**Finding a target substitution energy among antimony-doped crystals that contain tellurium**

Among 12 antimony-doped crystals that contain tellurium, which one has a substitution energy of 2.249 eV, within 0.060 eV? I find out with PBEsol calculations in the unnamed plane-wave code, one crystal at a time.

From earlier calculations I already know the change in volume per atom of every candidate:

```
candidate     crystal structure                      defect  change in volume (%)
Re3MoTe4S4                  R3m  Sb-doped, cell of 48 atoms                 3.064
CdHgTeS                     R3m  Sb-doped, cell of 28 atoms                -0.371
MgHgTeSe                    R3m  Sb-doped, cell of 28 atoms                 0.937
SnPb5Te4S2                   Pm  Sb-doped, cell of 24 atoms                -0.782
ZnCd2Te3                   Imm2  Sb-doped, cell of 30 atoms                 2.672
ZnCdTe2                    P3m1  Sb-doped, cell of 48 atoms                 1.264
In4Te3                     R-3m  Sb-doped, cell of 28 atoms                 0.825
Mn2TeSe                   P-6m2  Sb-doped, cell of 36 atoms                -0.331
Ga2TeS2                  I4_1md  Sb-doped, cell of 40 atoms                -0.215
Zn5TeSe2S2                 Imm2  Sb-doped, cell of 30 atoms                 1.529
Zn4Hg2Te3Se3               P3m1  Sb-doped, cell of 36 atoms                -0.545
SrGa2Te2Se2                Cccm  Sb-doped, cell of 28 atoms                 0.687
```

For antimony-doped crystals that contain tellurium, a larger change in volume per atom has mostly gone with a higher substitution energy in earlier results, and this guides my choice.

The first candidate is Sb-doped Zn5TeSe2S2, and its substitution energy comes out as 2.564 eV. Too high. The next candidate should have a smaller change in volume per atom, so I pick Sb-doped MgHgTeSe (0.937 %), which gives 2.221 eV. So this crystal is the one I wanted, and I stop here.